# Dependence of the volume per atom of TiSn3Se4S4 (Cm) on strain along [100] under uniaxial stress

The target is a volume per atom of 23.565 Å³ ± 0.030 Å³ for TiSn3Se4S4 (Cm). The strain along [100] under uniaxial stress is varied, and each setting is evaluated with PET-OMAD-S in UPET 0.3.1. Of all conceivable settings, runs are possible only at -3, -1.5, 0, +1.5 and +3 %.

The first setting tested was 0 %, giving 23.714 Å³. As the result is too high and stretching a crystal usually gives it more volume, the search was moved accordingly. With -3 %, 23.412 Å³ was obtained.

A linear estimate from the last two results places the target near -1.5 %. The closest available setting is -1.5 %, which gave 23.559 Å³. The target of 23.565 Å³ is thereby met within the tolerance, and the search was stopped.